Sought: the share of Zn replaced by Be at which the mean nearest-neighbour distance of Mg3Zn3Cd2S8 (Cmm2) reaches 2.391 Å, within 0.006 Å. This is answered by calculations with PBEsol in VASP 6.6.1. Only the settings 0, 33.3, 66.7 and 100 % can be used for runs.

A first run at 100 % gives 2.275 Å.

An extreme setting was used first and produced a result below the target. Only one side of the range is left to search. 33.3 % gave 2.326 Å.

The last step went the right way, but not far enough. Further on, 0 % gives 2.391 Å.

With this, the target of 2.391 Å is matched within the tolerance. The search ends here.